**Matching a required ionisation energy across films that contain silicon**

Among 12 films that contain silicon, the crystal with an ionisation energy of 8.7 eV, within 0.1 eV, was searched for by calculating candidates individually with r2SCAN in the unnamed plane-wave code. The mean nearest-neighbour distance of each candidate, as obtained in earlier calculations, appears in the table below.

| candidate | crystal structure | film | mean nearest-neighbour distance (Å) |
|---|---|---|---|
| Ag2HgSiTe4(100) | I-42m | 6.3 Å | 2.5713 |
| Cu2SiS3(100) | Cmc2_1 | 5.4 Å | 2.1562 |
| AlSiP3(001) | Pnma | 12.1 Å | 2.2448 |
| Mg4SiGe(101) | P4/mmm | 10.9 Å | 2.7132 |
| SnSiO4(110) | C222_1 | 15.3 Å | 1.6808 |
| LaTaSi2O8(100) | I-4m2 | 6.9 Å | 1.7242 |
| MgSiO3(001) | C2/m | 22.2 Å | 1.6913 |
| Si3As3N(0001) | P6_3/m | 9.6 Å | 2.0410 |
| WSiO4(100) | Cmmm | 12.7 Å | 1.8148 |
| LaTaSiGeO8(100) | I-4m2 | 3.5 Å | 1.7649 |
| Zn2SiO4(010) | Pbam | 14.0 Å | 1.8340 |
| KAgSiO3(001) | C2/c | 7.5 Å | 1.8762 |

In previous work on films that contain silicon, crystals with a larger mean nearest-neighbour distance were found for the most part to have a lower ionisation energy. This observation informed the order in which candidates were examined.

We began with Si3As3N(0001), for which the ionisation energy was calculated to be 5.4 eV. The result lies below the target. The next candidate, SnSiO4(110), has a smaller mean nearest-neighbour distance (1.6808 Å) and gave 8.7 eV. This crystal thus satisfies the target of 8.7 eV and concludes the search.